Target: a mean nearest-neighbour distance of 2.087 Å ± 0.001 Å for Zr3HfO8 (P-4m2). Parameter varied: biaxial strain in the (001) plane. Method: SevenNet-0, SevenNet 0.13.0. No setting other than -2.4, -1.6, -0.8 and 0 % can be used in the runs.

Starting at -1.6 %, the calculation yields 2.074 Å. The current result is too low. It is known that stretching a crystal usually moves its atoms apart, so the search moves to 0 %, where the value is 2.087 Å. With this result inside the tolerance, the search is concluded.